Problem: which of 9 crystals that contain vanadium has a Debye temperature of 373 K, within 10 K? I calculate the Debye temperature with MACE-MPA-0 in MACE 0.3.16, one candidate at a time. The table below shows the volume per atom for every candidate, taken from earlier calculations.

\begin{tabular}{lrr}
\hline
candidate & structure & volume per atom (Å³) \\
\hline
HfVSiC & R3m & 13.723 \\
Ti3VO6 & R3 & 10.693 \\
V2CoRuSi2 & Pmn2\_1 & 12.915 \\
TiVSiC & R3m & 12.402 \\
V3MnAl2B4 & Cm & 9.951 \\
VCo2Si6 & P-3m1 & 13.709 \\
Ti2VCrC4 & C2/m & 9.189 \\
V3CrMoN5 & P3m1 & 8.918 \\
Ti7VC4 & R3m & 13.049 \\
\hline
\end{tabular}

Earlier results for crystals that contain vanadium show that those with a larger volume per atom mostly have a lower Debye temperature. I use this to choose the next candidate.

First I calculate V3CrMoN5: 678 K.

To bring the value down I need a larger volume per atom, so I calculate V2CoRuSi2 (12.915 Å³) and find 466 K.

The result is above the target. Next I try HfVSiC, whose volume per atom is larger (13.723 Å³), and obtain 373 K.

This is the crystal I was looking for, found after three runs.